# A search through crystals of space group C2/m that contain oxygen for a given band gap

Which of 10 crystals of space group C2/m that contain oxygen has a band gap of 3.25 eV, within 0.08 eV? To find out, the band gap is calculated with PBEsol in VASP 6.6.1, one candidate at a time.

Earlier calculations already provide the formation energy of each candidate, listed in the table below.

| candidate | formation energy (eV/atom) |
|---|---|
| Sr2PtTeO6 | -1.7526 |
| TaPb2BiO6 | -1.8116 |
| KTlO | -1.0064 |
| La2FeS2O2 | -2.2782 |
| Li5In3O4 | -1.2094 |
| CoNiO2 | -0.6509 |
| HfTi3O8 | -3.2505 |
| V2ZnCdO7 | -2.0363 |
| LaNbO4 | -3.1351 |
| SnCO4 | -1.1291 |

In earlier calculations on crystals of space group C2/m that contain oxygen, a higher formation energy has mostly been accompanied by a smaller band gap, which gives the search a sensible direction.

The search starts with TaPb2BiO6, which gives 1.62 eV. The result falls short, which calls for a crystal with a lower formation energy. The choice falls on LaNbO4, at -3.1351 eV/atom, and the calculation gives 3.20 eV. With that, the target of 3.25 eV is met within the tolerance, and the search has found its crystal after two runs.